Which of 10 crystals that contain magnesium has a minimum direct gap of 1.72 eV, within 0.10 eV, was determined by calculating the minimum direct gap of the candidates one by one with PW91 in GPAW 26.7.0. The crystal structures had been relaxed beforehand with PBEsol. Values of the mean atomic mass, available for all candidates beforehand, are collected below.

| candidate | structure | mean atomic mass (u) |
|---|---|---|
| MgGaInO4 | R3m | 39.0 |
| Mg4CdHgAs4 | Pm | 71.0 |
| MgZr2O5 | Cmcm | 35.8 |
| MgZn3O4 | Cm | 35.6 |
| MgSn3O4 | Pm | 55.6 |
| MgZnIn4O8 | F-43m | 48.4 |
| CsMgCl3 | R-3m | 52.7 |
| Na2MgC2O6 | R-3 | 17.3 |
| Rb2MgC2O6 | R-3m | 28.7 |
| MgZrAl2O6 | Imm2 | 26.5 |

Among crystals that contain magnesium, a higher mean atomic mass has been found in earlier results to go mostly with a smaller minimum direct gap, and the selection was guided accordingly.

A value of 2.31 eV was obtained for the first candidate, MgGaInO4. The value being above the target, the next candidate was MgZnIn4O8, which has a higher mean atomic mass (48.4 u). It gave 1.67 eV. Since this result lies within the tolerance, the search was concluded with this crystal.